## Which of the crystals of space group P3m1 that contain ruthenium has the wanted density of states near the Fermi level

We search among 10 crystals of space group P3m1 that contain ruthenium for one with a density of states near the Fermi level of 0.50 states/eV per atom within 0.03 states/eV per atom, computing one candidate after the other with r2SCAN in the unnamed code. From earlier calculations we already know the mean nearest-neighbour distance of every candidate. The table collects these values.

```
candidate	mean nearest-neighbour distance (Å)
AlRu	2.572
ZrHfRuN3	2.202
Al6CoNiRu	2.439
HfNbRu2N4	2.030
CoNiRuSi6	2.310
Ni2Ir3Ru	2.551
Al3NiCuRu	2.513
NiIrRu2	2.571
TiAgIrRu	2.687
CuAgRu	2.626
```

For crystals of space group P3m1 that contain ruthenium, earlier results link a larger mean nearest-neighbour distance mostly to a higher density of states near the Fermi level. We pick candidates with this in mind.

The search begins with ZrHfRuN3 and obtains 0.34 states/eV per atom.

We need a larger mean nearest-neighbour distance and take CoNiRuSi6, with 2.310 Å. It returns 0.33 states/eV per atom.

With CoNiRuSi6, the value moves the wrong way, which shows that the mean nearest-neighbour distance is not the only factor. We keep searching. We need a larger mean nearest-neighbour distance and take Al6CoNiRu, with 2.439 Å. It returns 0.49 states/eV per atom.

With this the target 0.50 states/eV per atom is reached, and this crystal is our answer. The search uses three runs.